Find, with PBEsol in VASP, the biaxial strain in the (001) plane that gives SrClF (P4/nmm) a static permittivity of 8.6 within 0.1. Runs can be made at -2.4, -1.2, 0, +1.2 and +2.4 % only.

Start at +1.2 %, which gives 9.1.

Too high, and one run shows no direction, so a second run follows at 0 %: 8.6. This matches 8.6 within the tolerance. The search ends after two runs.